# Searching among crystals that contain boron for a target minimum direct gap

The question in this part is which of 11 crystals that contain boron has a minimum direct gap of 2.4 eV, within 0.1 eV, where the minimum direct gap is calculated for one candidate at a time with LDA in VASP. The geometries were not relaxed as part of these calculations, but had been relaxed beforehand with r2SCAN+D3(BJ).

Each candidate is listed below together with its mean atomic mass, which was known in advance.

```
candidate          mean atomic mass (u)
AlGa2BP4 (Pmm2)                   37.64
B2AsN (Amm2)                      27.64
AlBN2 (Pmm2)                      16.45
AlB3AsN3 (Pmm2)                   22.04
Al2GaB3N6 (P-6m2)                 20.01
AlGa2BN4 (Pmm2)                   29.16
AlBN2 (Imm2)                      16.45
AlGa2BAs4 (Pmm2)                  59.62
B2PN (Amm2)                       16.65
AlB3PN3 (Pmm2)                    16.55
AlB3N4 (Imm2)                     14.43
```

Among crystals that contain boron, previous results suggest that when the mean atomic mass is higher, the minimum direct gap is mostly smaller, so this relation was used to select candidates.

1. I started with B2AsN, and its minimum direct gap comes out as 0.7 eV.
2. Since the result is too low, I chose a crystal with a lower mean atomic mass next, namely AlB3N4 (14.43 u), and it gives 2.7 eV.
3. This is too high, so the next candidate should have a higher mean atomic mass: Al2GaB3N6, with a mean atomic mass of 20.01 u, which gives 1.7 eV.
4. The result is too low, which points to a lower mean atomic mass. The next candidate is therefore AlBN2 (Pmm2), with a mean atomic mass of 16.45 u, and it gives 2.4 eV.

This is close enough to the target of 2.4 eV, so this crystal is the one that was sought, found after four runs.